## Finding a target electron affinity among sheets that contain selenium

Target electron affinity: 4.71 eV, within 0.06 eV. Candidates: 11 sheets that contain selenium. Calculated one by one, rSCAN, GPAW. Relaxation was done separately, with PBE+D3(BJ).

Each candidate already has a calculated band gap. The values are below.

```json
[
  {"candidate": "ZrHf3Se4S4", "form": "2 layers", "band gap (eV)": 0.8},
  {"candidate": "Bi2Se3", "form": "2 layers", "band gap (eV)": 0.7},
  {"candidate": "ZrSeS", "form": "4 layers", "band gap (eV)": 0.8},
  {"candidate": "Cu2WSe2S2", "form": "single layer", "band gap (eV)": 1.6},
  {"candidate": "Sb2Te2Se", "form": "2 layers", "band gap (eV)": 0.5},
  {"candidate": "InSe", "form": "3 layers", "band gap (eV)": 1.1},
  {"candidate": "MoSe2", "form": "single layer", "band gap (eV)": 1.6},
  {"candidate": "ZrTeSe", "form": "3 layers", "band gap (eV)": 0.5},
  {"candidate": "PtSnSe4", "form": "2 layers", "band gap (eV)": 0.7},
  {"candidate": "WSe2", "form": "2 layers", "band gap (eV)": 1.4},
  {"candidate": "ZrHfSe4", "form": "2 layers", "band gap (eV)": 0.6}
]
```

For sheets that contain selenium, a larger band gap mostly goes with a smaller electron affinity. That is from earlier results. We use it to pick the next candidate. Run 1 is ZrHfSe4. Its electron affinity comes out at 5.23 eV. The value is too high. With a larger band gap of 0.8 eV, ZrHf3Se4S4 is next and gives 5.30 eV. Wrong direction with ZrHf3Se4S4, despite its band gap. Keep searching. Over target, so larger band gap next. Candidate InSe, band gap 1.1 eV. Result: 4.67 eV. So this crystal meets the target of 4.71 eV. Search finished after three runs.